The pressure is adjusted until the density of InCu2Ag (F-43m) lies within 0.03 g/cm³ of 10.20 g/cm³. Each run uses PBEsol as implemented in Quantum ESPRESSO. The available runs cover the settings 0, 2, 4, 6 and 8 GPa. No other setting can be run.

The initial setting is 2 GPa. It gives 9.79 g/cm³. The value obtained so far was too low. It is known that pressure raises the density. The next run therefore used 6 GPa, on the side this points to. It gave 10.06 g/cm³. The last two runs suggest, by a linear estimate, a setting of about 8.1 GPa. The closest available one is 8 GPa. It gives 10.20 g/cm³. With this result, the target of 10.20 g/cm³ is met within the tolerance. The search is complete.

For reference, the following table gathers the runs in their original order.

```
pressure (GPa)  density (g/cm³)
2                          9.79
6                         10.06
8                         10.20
```